**On locating a prescribed ionisation energy among films with (001) faces that contain sulfur**

The aim is to identify, among 13 films with (001) faces that contain sulfur, one with an ionisation energy of 5.523 eV within 0.090 eV. The candidates are calculated one after the other with PBE in GPAW.

Values of the mean nearest-neighbour distance are available from earlier calculations for all candidates and are summarised in the following table.

| candidate | crystal structure | film | mean nearest-neighbour distance (Å) |
|---|---|---|---|
| SnS2(001) | Fd-3m | 7.9 Å | 2.54 |
| AlGaS3(001) | C2/m | 20.6 Å | 2.31 |
| Na2SO4(001) | Fddd | 12.5 Å | 1.75 |
| Na3AsS4(001) | P-42_1c | 14.4 Å | 2.46 |
| MgS(001) | rock salt | 15.5 Å | 2.58 |
| Si5S2O8(001) | – | 9 Å, S at the surface | 1.68 |
| Mg2TeS(001) | – | 12 Å, S at the surface | 2.62 |
| Ge5S2O8(001) | – | 9 Å, S at the surface | 1.82 |
| BiS2(001) | C2/m | 13.2 Å | 2.42 |
| TiS2(001) | Fd-3m | 9.6 Å | 2.34 |
| PtSiS(001) | P2_13 | 5.8 Å | 2.25 |
| CsGaS2(001) | C2/c | 11.0 Å | 2.60 |
| PbS(001) | rock salt | 9.0 Å | 2.90 |

The choice is guided by a trend seen in earlier results for films with (001) faces that contain sulfur: among them, a larger mean nearest-neighbour distance mostly goes with a lower ionisation energy.

The calculation is first performed for SnS2(001), yielding an ionisation energy of 6.003 eV. A crystal with a larger mean nearest-neighbour distance is needed because the last value is too high. The choice falls on Mg2TeS(001) (mean nearest-neighbour distance 2.62 Å), which gives 4.692 eV. If the last two results are joined by a straight line, the target corresponds to a mean nearest-neighbour distance of about 2.57 Å. Among the remaining crystals, MgS(001), at 2.58 Å, lies nearest. It yields 5.502 eV. With this, the crystal that was sought has been found.